**Which of the crystals that contain gallium has the wanted elastic constant C11?**

Using BEEF-vdW in VASP, we calculate the elastic constant C11 of 8 crystals that contain gallium one at a time until one comes to 66 GPa, within 10 GPa. From earlier calculations, the volume per atom of each candidate is already known, and the table below lists these values.

```
candidate,volume per atom (Å³)
AlGaIr2 (P4/mmm),14.08
GaFeCo2 (Heusler),11.78
Y3GaO (Pm-3m),20.97
AlGaIn2Sb4 (P-4m2),33.90
YGaO3 (cubic perovskite),11.35
LiGaS2 (I-42d),20.41
LuGaO3 (cubic perovskite),11.26
GaBAsP (R3m),17.51
```

To choose the next candidate, we rely on a trend seen in earlier results for crystals that contain gallium: a larger volume per atom mostly comes with a lower elastic constant C11.

1. For the first candidate, GaBAsP, the calculation gives 184 GPa.
2. To bring the result down, we choose Y3GaO, whose volume per atom is larger at 20.97 Å³. The calculation gives 155 GPa.
3. A straight line through the last two results puts the target at a volume per atom of about 31.59 Å³. Of the candidates left, AlGaIn2Sb4 comes nearest (33.90 Å³), and it gives 71 GPa.

The value agrees with the target within the tolerance, and the search is complete after three runs.